We want to find, among 9 crystals of space group P-3m1 that contain nitrogen, one with an entropy at 298 K of 18.2 J/(K·mol of atoms) (within 0.2 J/(K·mol of atoms)). Each candidate is calculated in turn using PBEsol in VASP 6.6.1. The table below lists the volume per atom of each candidate, as known from earlier calculations.

<table>
<tr><th>candidate</th><th>volume per atom (Å³)</th></tr>
<tr><td>TiTaN2</td><td>10.16</td></tr>
<tr><td>HfTaN2</td><td>11.15</td></tr>
<tr><td>Hf2TaC2N</td><td>11.49</td></tr>
<tr><td>GaIn2N3</td><td>11.51</td></tr>
<tr><td>AlIn2N3</td><td>11.14</td></tr>
<tr><td>YSc2N3</td><td>12.20</td></tr>
<tr><td>ZrTaN2</td><td>11.38</td></tr>
<tr><td>Al2GaN3</td><td>8.66</td></tr>
<tr><td>Ti2TaC2N</td><td>10.09</td></tr>
</table>

For crystals of space group P-3m1 that contain nitrogen, earlier results show that those with a larger volume per atom mostly have a higher entropy at 298 K. That helps decide which candidate to try next.

First up is ZrTaN2, and its entropy at 298 K is 20.4 J/(K·mol of atoms).

That is too high, so the next candidate should have a smaller volume per atom: AlIn2N3, with 11.14 Å³. It gives 20.1 J/(K·mol of atoms).

Too high, so the next choice is TiTaN2, whose volume per atom is smaller at 10.16 Å³. The result is 18.1 J/(K·mol of atoms).

That is within tolerance, so this crystal is the answer to the search.